## The mean nearest-neighbour distance of Ti6AlNi (Pm-3) as a function of biaxial strain in the (001) plane, and where it meets the target

The aim here is a mean nearest-neighbour distance of 2.5261 Å for Ti6AlNi (Pm-3), accurate to 0.0009 Å, and the setting to vary is the biaxial strain in the (001) plane. All runs use optPBE-vdW in VASP 6.6.1. The calculations are limited to a fixed set of settings, namely -1, -0.5, 0, +0.5 and +1 %, and no values in between are available.

Starting at -0.5 %, we find 2.5328 Å. The value so far is too high. Since stretching a crystal usually moves its atoms apart, the next setting should lie on the side this indicates, and so we take -1 %, which gives 2.5260 Å.

The result is close enough to the target of 2.5261 Å, and no further runs are needed. If we interpolate between the runs, the value of exactly 2.5261 Å falls near -0.993 %.